The search seeks, among 14 crystals of four elements, one with an effective electron mass of 0.85 mₑ to within 0.04 mₑ, calculating each candidate in turn with PBE in ABINIT 10.8.3.

Earlier calculations give the following minimum direct gaps for the candidates.

<table>
<tr><th>candidate</th><th>minimum direct gap (eV)</th></tr>
<tr><td>Ba2ZrSnO6 (P4/mmm)</td><td>2.18</td></tr>
<tr><td>Be2InN2Cl (P-6m2)</td><td>0.83</td></tr>
<tr><td>YTaSi2O8 (I-4m2)</td><td>3.54</td></tr>
<tr><td>Al3GaB2P6 (Cm)</td><td>0.71</td></tr>
<tr><td>GaIn2BN4 (Cm)</td><td>0.34</td></tr>
<tr><td>ZrHfTi2O8 (P-1)</td><td>2.14</td></tr>
<tr><td>ScAlInN3 (P3m1)</td><td>2.26</td></tr>
<tr><td>Sc2AlIn2N5 (Imm2)</td><td>1.52</td></tr>
<tr><td>Y6ScGaN8 (C2/m)</td><td>0.68</td></tr>
<tr><td>SrSn2PbO6 (P4/mmm)</td><td>1.87</td></tr>
<tr><td>Sr2CaHf2O7 (I4mm)</td><td>3.88</td></tr>
<tr><td>AlGa3As2P2 (R3m)</td><td>0.95</td></tr>
<tr><td>Ag5PS4Cl2 (Amm2)</td><td>1.58</td></tr>
<tr><td>ScZnGaO4 (R3m)</td><td>2.27</td></tr>
</table>

Earlier results for crystals of four elements show that those with a larger minimum direct gap mostly have a larger effective electron mass, which guides the choice of candidates. The first candidate, Ag5PS4Cl2, gives an effective electron mass of 0.23 mₑ. Too low, so the search turns to a larger minimum direct gap, choosing ScZnGaO4 (2.27 eV), which gives 0.33 mₑ. Since the value is too low, YTaSi2O8 follows, with its larger minimum direct gap of 3.54 eV. The result is 2.05 mₑ. The results so far and the search rule place the sought crystal at a minimum direct gap between 2.27 eV and 3.54 eV, but none of the remaining candidates falls in this range. The closest result, 0.33 mₑ, was obtained for ScZnGaO4.